The question taken up next concerns CaSn2PbO6 (Pmm2): which pressure gives it a band gap of 1.724 eV, to within 0.050 eV? It is settled by calculations with PBEsol in GPAW. Calculations are available at 0, 3, 6 and 12 GPa and at no other settings.

Starting at 0 GPa gives a value of 1.466 eV. Since the first run sat at a limit of the range and undershot, the remaining candidates all lie on one side. Of these, 6 GPa comes next, with a result of 1.948 eV. Fitting a straight line to the last two runs gives an estimate of about 3.2 GPa for the target. With 3 GPa as the nearest available setting, the result is 1.714 eV. Since this falls within the tolerance, the search is complete.